## Selection among crystals that contain oxygen by band gap

Which of 14 crystals that contain oxygen has a band gap of 1.78 eV, within 0.30 eV? The band gap is calculated with optB88-vdW in VASP 6.6.1, one candidate at a time.

Earlier calculations give the following values of mean nearest-neighbour distance for the candidates.

| candidate | mean nearest-neighbour distance (Å) |
|---|---|
| NaLaHf2O6 (P4/mmm) | 2.204 |
| NaLaTi2O6 (P4/mmm) | 2.093 |
| AuBiO2 (P4mm) | 2.318 |
| YAlO3 (Imma) | 1.966 |
| BeO (wurtzite) | 1.653 |
| SrCrO2 (P4/mmm) | 2.137 |
| BaSrZrTiO6 (F-43m) | 2.172 |
| PbTiO3 (P4mm) | 2.008 |
| AlGaCu2O4 (P-3m1) | 1.897 |
| CO2 (rutile) | 1.174 |
| CdTiO3 (R3c) | 1.955 |
| Cu2O (antifluorite) | 2.232 |
| Cu2O (Pn-3m) | 1.860 |
| MgGeO3 (Cmcm) | 1.959 |

For crystals that contain oxygen, earlier results suggest that a larger mean nearest-neighbour distance usually comes with a smaller band gap, so the choice follows that trend.

The first candidate is AuBiO2. Its band gap comes out as 0.00 eV.

The result is below the target. The next candidate should have a smaller mean nearest-neighbour distance, and NaLaTi2O6 (mean nearest-neighbour distance 2.093 Å) gives 1.94 eV.

This matches the target of 1.78 eV within the tolerance. The crystal sought has been found.